In this example we had 10 sheets that contain vanadium and wanted to find one with a band gap of 1.629 eV, within 0.060 eV. We calculated the band gap with r2SCAN+rVV10 in the unnamed plane-wave code, one candidate at a time.

The mean nearest-neighbour distance of each candidate was already known from earlier calculations. We listed these values in the table below.

| candidate | form | mean nearest-neighbour distance (Å) |
|---|---|---|
| V2O5 | single layer | 1.6823 |
| VCrP2Se8 | 2 layers | 2.2574 |
| V2Br3Cl2F | single layer | 2.2616 |
| V2Br3Cl3 | single layer | 2.4301 |
| V2Br3F3 | single layer | 2.1849 |
| TiVSnS6 | single layer | 2.3961 |
| TiVPbS6 | single layer | 2.3609 |
| V2MoO8 | single layer | 1.7075 |
| VCrCl2O2 | single layer | 2.0932 |
| V2Br3ClF2 | single layer | 2.2248 |

Among sheets that contain vanadium, a larger mean nearest-neighbour distance had mostly gone together with a smaller band gap in earlier results. This pattern helped us decide which candidate to try.

As the first candidate we took V2Br3Cl2F. The result was 0.634 eV. Too low. We moved to a crystal with a smaller mean nearest-neighbour distance and chose VCrCl2O2, at 2.0932 Å. Its result was 0.325 eV. Against the rule of thumb, VCrCl2O2 took us further from the target. This showed that the mean nearest-neighbour distance alone did not decide the result, and the search went on. Since the value was too low, the next candidate needed a smaller mean nearest-neighbour distance. We took V2O5 (1.6823 Å), which gave 2.530 eV. We were above the target. Following the rule of thumb, we tried V2MoO8, whose mean nearest-neighbour distance of 1.7075 Å is larger. The result was 1.590 eV. Its result fell within the tolerance of the target, and we ended the search after four runs.